## Selecting from crystals of space group P-6m2 that contain nitrogen by formation energy

The task is to find which of 13 crystals of space group P-6m2 that contain nitrogen has a formation energy of −1.9709 eV/atom, within 0.0600 eV/atom. The formation energy is calculated for one candidate at a time with LDA in VASP.

For each candidate, the mean nearest-neighbour distance is already available from earlier calculations. The values are as follows.

```
candidate,mean nearest-neighbour distance (Å)
Zr3NbN4,2.22
Ti2Nb3N5,2.16
VMoN2,2.07
TaCu2BrN2,2.11
Hf2Nb3N5,2.21
Zr2Nb3N5,2.22
ZrMoN2,2.17
TaNb2N3,2.20
AlB2PN2,1.72
HfVN2,2.11
B4SbN3,1.72
Cr4MoN5,2.02
HfNb3N4,2.20
```

For crystals of space group P-6m2 that contain nitrogen, earlier results suggest that the formation energy is mostly lower when the mean nearest-neighbour distance is larger. The choice of candidates follows this trend.

Our first calculation, for AlB2PN2, gives a formation energy of −0.2769 eV/atom. The result is above the target. We move to a crystal with a larger mean nearest-neighbour distance, TaCu2BrN2 at 2.11 Å, and obtain −0.3796 eV/atom. Too high, so we choose a larger mean nearest-neighbour distance. The next candidate is Zr3NbN4 (2.22 Å), which gives −1.9808 eV/atom. This is the crystal the search was looking for.